Finding the strain along [010] under uniaxial stress that gives TaAlO4 (Pbcn) its target density

This memo tracks a search: for TaAlO4 (Pbcn), what strain along [010] under uniaxial stress brings the density to 7.50 g/cm³ within 0.01 g/cm³? Each run uses PBEsol in VASP. For this study, runs are limited to -2, -1, 0, +1 and +2 %, with nothing in between.

The first run, at +2 %, gives 7.43 g/cm³. So far the result is too low. We know that stretching a crystal usually lowers its density, so that points to +1 % as the next setting. It gives 7.46 g/cm³.

From the last two runs, a linear estimate lands at about -0.3 %. The closest setting we can use is 0 %. Result: 7.50 g/cm³. That is inside the tolerance, so the search stops here after three runs.